Searching films with (100) faces for a target electron affinity

Which of 12 films with (100) faces has an electron affinity of 3.50 eV, within 0.03 eV? The electron affinity is calculated with PBEsol+D3 in SIESTA 5.4.2 for one candidate at a time. The structures were taken from an earlier relaxation with PBEsol. The following table reports the band gap of each candidate from earlier calculations.

| candidate | crystal structure | film | band gap (eV) |
|---|---|---|---|
| AlGaInSb3(100) | Imm2 | 8.9 Å | 0.698 |
| Na2MgCl4(100) | Pbam | 10.3 Å | 4.067 |
| CuBiS2(100) | Pnma | 15.4 Å | 0.267 |
| Si2GeN4(100) | P2_1/m | 13.5 Å | 1.280 |
| CaCdF4(100) | C2/m | 18.7 Å | 4.351 |
| Ga2AsP(100) | P-4m2 | 17.7 Å | 0.864 |
| ZnGeN2(100) | Pna2_1 | 13.6 Å | 1.175 |
| Cd5Te3Se2(100) | I-4m2 | 4.5 Å | 2.002 |
| ZnCd2SeS2(100) | I-4m2 | 6.1 Å | 1.778 |
| MgZn4S5(100) | I-4 | 8.6 Å | 1.784 |
| NaLiAl2Se4(100) | C222_1 | 9.1 Å | 1.190 |
| Mg2HgTe2Se(100) | Imm2 | 6.7 Å | 1.839 |

Among films with (100) faces, a larger band gap mostly goes with a smaller value of electron affinity, according to earlier results. The search makes use of this.

1. The first candidate is Si2GeN4(100), with an electron affinity of 5.60 eV.
2. The result lies above the target. The search therefore moves to CaCdF4(100), whose band gap is larger at 4.351 eV, and obtains 3.51 eV.

This is the crystal that was looked for, and the search ends.